The aim is to identify, among 11 crystals of space group Cmmm, one whose transverse speed of sound equals 3.854 km/s within 0.080 km/s. Each candidate is calculated separately in UPET using PET-OMat-S. The volume per atom of each candidate is known from earlier calculations and is listed below.

| candidate | volume per atom (Å³) |
|---|---|
| ZrGeO4 | 11.464 |
| Y2MgNiCu | 20.981 |
| Zr3MoN4 | 11.598 |
| Mg3FeB8 | 8.923 |
| CoIr2Sn3 | 19.362 |
| ZrHf3N4 | 11.773 |
| MnNi2Pd2Pt3 | 14.179 |
| YNi2Pt3 | 16.431 |
| AlCo2Mo | 12.536 |
| ZrTiNi8As4 | 13.147 |
| CoNiPd2 | 13.214 |

Previous results for crystals of space group Cmmm suggest that the transverse speed of sound is mostly lower when the volume per atom is larger, and the candidates are chosen accordingly.

The first candidate is ZrHf3N4, whose transverse speed of sound comes out as 3.344 km/s. This lies below the target. With its smaller volume per atom of 11.464 Å³, ZrGeO4 is calculated next and gives 4.206 km/s. With the value too high, Zr3MoN4 is chosen next for its larger volume per atom of 11.598 Å³. The calculation returns 3.849 km/s. The deviation from the target is within the tolerance, which identifies this crystal as the one sought.